### A search over the strain along [001] under uniaxial stress for a desired volume per atom in SiO2 (C2/c)

This section seeks the strain along [001] under uniaxial stress for which SiO2 (C2/c) attains a volume per atom of 12.88 Å³, allowing a deviation of 0.02 Å³. The volume per atom is calculated with PBEsol using VASP 6.6.1. Runs were possible at -1, 0, +1 and +2 % only, and the discussion below is confined to these settings.

A first run is made at 0 %, yielding 13.03 Å³. At -1 %, the calculation gives 12.89 Å³. This setting was selected because the preceding value was too high and because stretching a crystal usually gives it more volume. This lies within the tolerance, and the search therefore ends after two runs.